Among 15 silver-doped crystals, we look for one with a substitution energy of 3.3 eV, within 0.3 eV, calculating each candidate separately with SevenNet-l3i5 in SevenNet 0.13.0. For each candidate, the distance to the site's neighbours is already available from earlier calculations.

```
candidate  crystal structure                                                             defect  mean distance to neighbours (Å)
MgVAs2              P6_3/mmc                                         Ag-doped, cell of 32 atoms                             2.78
Pd                       fcc                                         Ag-doped, cell of 27 atoms                             2.82
Bi                      R-3m                                         Ag-doped, cell of 32 atoms                             3.16
MgB2                  P6/mmm                                         Ag-doped, cell of 72 atoms                             2.54
CoNi3Si8                Cmmm                                         Ag-doped, cell of 24 atoms                             2.60
Li3Au                  Fm-3m                                         Ag-doped, cell of 32 atoms                             2.75
GeO2                P4_2/mnm  Ag-doped, −2% biaxial strain in the (001) plane, cell of 24 atoms                             2.04
Ni3PtSi4                  Pm                                         Ag-doped, cell of 32 atoms                             2.64
MoN                   P6_3mc                                         Ag-doped, cell of 32 atoms                             2.31
MgCdS2                  P3m1                                         Ag-doped, cell of 36 atoms                             2.55
AlCuPt2               P4/mmm                                         Ag-doped, cell of 32 atoms                             2.76
Si3GeO8                   C2                                         Ag-doped, cell of 24 atoms                             1.99
Mn3Fe3Co2              P-4m2                                         Ag-doped, cell of 32 atoms                             2.58
Mg                       hcp                                         Ag-doped, cell of 36 atoms                             3.12
GaAs                wurtzite                                         Ag-doped, cell of 36 atoms                             2.56
```

Among silver-doped crystals, a larger distance to the site's neighbours mostly goes with a lower substitution energy, according to earlier results. The search uses this to choose the next candidate. The search begins with Ag-doped AlCuPt2. Its substitution energy is 0.9 eV. This is too low, so a crystal with a smaller distance to the site's neighbours is tried next: Ag-doped MgCdS2, whose distance to the site's neighbours is 2.55 Å. It gives 1.4 eV. To bring the value up, the search moves to a smaller distance to the site's neighbours. With 2.31 Å, Ag-doped MoN is chosen, and it gives 3.2 eV. The result is close enough to 3.3 eV, so this crystal is the one the search was looking for.